**Crystals that contain molybdenum screened for a prescribed net spin moment per atom**

The aim is to identify which of 8 crystals that contain molybdenum has a net spin moment per atom of 0.33 μB within 0.02 μB. Candidates are calculated one after another with HSE06 in the unnamed code.

The following table lists the mean nearest-neighbour distance of every candidate, as known from earlier calculations.

| candidate | structure | mean nearest-neighbour distance (Å) |
|---|---|---|
| MoO2 | P4_2/mnm | 1.98 |
| MoO2 | fluorite | 2.12 |
| La2MoO2 | I4/mmm | 2.65 |
| MoSnO4 | I4_1md | 2.01 |
| NiMoO4 | Cmcm | 1.80 |
| MoP2 | Pa-3 | 2.29 |
| CoMo | CsCl type | 2.60 |
| InMoO4 | Cmmm | 1.97 |

Earlier results for crystals that contain molybdenum show that those with a larger mean nearest-neighbour distance mostly have a larger net spin moment per atom. This is used to guide the choice of candidates. As the first candidate, MoO2 (fluorite) is calculated, and its net spin moment per atom comes out as 0.67 μB. The last result exceeds the target. A candidate with a smaller mean nearest-neighbour distance is therefore calculated: NiMoO4 (1.80 Å), which yields 0.33 μB. This crystal is therefore accepted as the one looked for, and the search is concluded.